Calculations with SevenNet-l3i5+D3(BJ) in SevenNet were made for one candidate after another, to find among 11 point defects in crystals that contain strontium one with a defect formation energy of 2.54 eV within 0.10 eV.

Before the search, the outward shift of the neighbours of each candidate was known from earlier calculations. The values were these.

| candidate | crystal structure | defect | mean outward shift of neighbours (Å) |
|---|---|---|---|
| Ba3Sr2Ta2Nb2O15 | P3m1 | O vacancy (site 1 of 5), cell of 23 atoms | 0.209 |
| BaSrF4 | R-3m | F vacancy (4-fold site), cell of 23 atoms | 0.033 |
| BaSrPI | R3m | Ba vacancy, cell of 27 atoms | 0.189 |
| SrCaAu4O8 | I-4 | O vacancy (site 2 of 2), cell of 27 atoms | −0.120 |
| Sr2SnS4 | Ama2 | Sr vacancy (7-fold site), cell of 27 atoms | −0.004 |
| BaSrTi2O6 | R3m | O vacancy (5-fold site), cell of 29 atoms | 0.188 |
| SrF2 | fluorite | F vacancy, cell of 23 atoms | 0.060 |
| SrInSn | P6_3/mmc | Sr vacancy (next to 6 Sn), cell of 35 atoms | −0.045 |
| SrC2 | I4/mmm | C vacancy, cell of 23 atoms | −0.604 |
| SrTiO3 | I4/mcm | Ti-on-Sr antisite, cell of 40 atoms | −0.092 |
| SrAlGeH | P3m1 | Sr vacancy, cell of 35 atoms | 0.041 |

In earlier results for point defects in crystals that contain strontium, those with a larger outward shift of the neighbours had mostly shown a higher defect formation energy. The candidates were selected on this basis.

The search started with the O vacancy in BaSrTi2O6, for which the result was 5.18 eV. A result that high called for a smaller outward shift of the neighbours. The next candidate, the O vacancy in SrCaAu4O8, with an outward shift of the neighbours of −0.120 Å, gave 1.73 eV. From the last two results, a straight line gave an outward shift of the neighbours of roughly −0.048 Å for the target. The Sr vacancy in SrInSn, with −0.045 Å, was nearest among those left and gave 2.51 eV. This crystal was the one sought, and no further candidates were examined.